Among 10 crystals of space group P3_221, the task is to identify a crystal whose minimum direct gap equals 6.087 eV within 0.200 eV. Each candidate in turn is calculated with PBE in Quantum ESPRESSO. Earlier calculations provide the volume per atom of each candidate, and the table below summarises them.

| candidate | volume per atom (Å³) |
|---|---|
| HgTe | 33.483 |
| SiO2 | 13.372 |
| TiO2 | 20.025 |
| SnO2 | 18.308 |
| AlAsO4 | 14.575 |
| CO2 | 7.380 |
| AlNO4 | 10.261 |
| AlPO4 | 13.725 |
| Te | 34.425 |
| AlBiO4 | 16.667 |

The choice was guided by a trend seen in earlier results for crystals of space group P3_221, namely that a larger volume per atom mostly comes with a smaller minimum direct gap. The first candidate is AlAsO4, and its minimum direct gap comes out as 3.871 eV. As this is below the target, the next candidate is CO2, whose volume per atom of 7.380 Å³ is smaller. Its calculation yields 6.276 eV. This crystal is therefore the one that was sought, found after two runs.